## Sifting through films that contain oxygen in pursuit of a given work function

We look for a crystal with a work function of 2.801 eV, within 0.100 eV, among 13 films that contain oxygen, calculating one candidate after another with r2SCAN+rVV10 in the unnamed code.

The table that follows sets out the mean nearest-neighbour distance for each candidate, taken from earlier calculations.

```
candidate         crystal structure                    film  mean nearest-neighbour distance (Å)
MoGeO2(11-20)                  R-3m                   4.2 Å                                2.047
Ba2CuO3(100)                   Immm                   9.4 Å                                2.132
Ca4P2O(100)                  I4/mmm                   6.8 Å                                2.505
Sr2FeO3(001)                   Immm                  12.4 Å                                2.158
Ru3W3S2O10(100)                   –  10 Å, S at the surface                                1.969
LiGaCo2O4(010)                 C2/m                   5.7 Å                                1.885
IrO2(100)                    rutile                   6.8 Å                                1.941
LiNiSO(11-20)                  P3m1                   7.5 Å                                1.937
LiOsO3(11-20)                  R-3c                   5.1 Å                                1.862
InMoO4(010)                    Cmmm                   6.8 Å                                1.985
BaSrCa2Sb2O(100)               I4mm                  12.0 Å                                2.759
NiAsO4(100)                  I4_1md                   9.3 Å                                1.804
SbO2(001)                      C2/c                   3.9 Å                                1.920
```

For films that contain oxygen, past results indicate that the mean nearest-neighbour distance and the work function tend to move in opposite directions. A larger mean nearest-neighbour distance therefore points to a smaller work function, which informs the next choice.

First up is LiNiSO(11-20): its work function comes out at 3.505 eV. The last result is too high. Going to a larger mean nearest-neighbour distance means MoGeO2(11-20), with 2.047 Å, and its result is 3.838 eV. The result for MoGeO2(11-20) is further from the target than before, against the rule of thumb, which means the mean nearest-neighbour distance does not tell the whole story. The search goes on regardless. To bring the value down, the next choice has a larger mean nearest-neighbour distance: Sr2FeO3(001), at 2.158 Å, giving 1.357 eV. From the last two results, the linear estimate is a mean nearest-neighbour distance of about 2.093 Å. Ba2CuO3(100) comes nearest among those not yet tried, with 2.132 Å, and gives 2.848 eV. This is the crystal being sought, so the search ends here.